Target: a volume per atom of 16.72 Å³ (tolerance 0.02 Å³) for AlGaAsN (Pmm2), to be reached by adjusting the biaxial strain in the (001) plane. Method PET-OMat-S, code UPET. Runs are possible at 0, +0.75, +1.5 and +2.25 % only.

Starting at +2.25 % gives 16.94 Å³.

The search moves to +1.5 %, because the value is too high and stretching a crystal usually gives it more volume. At +1.5 % the result is 16.83 Å³.

A straight line through the last two runs reaches the target at about +0.75 %. The nearest available setting is +0.75 %, which gives 16.71 Å³.

This is within the tolerance, and the search ends after three runs.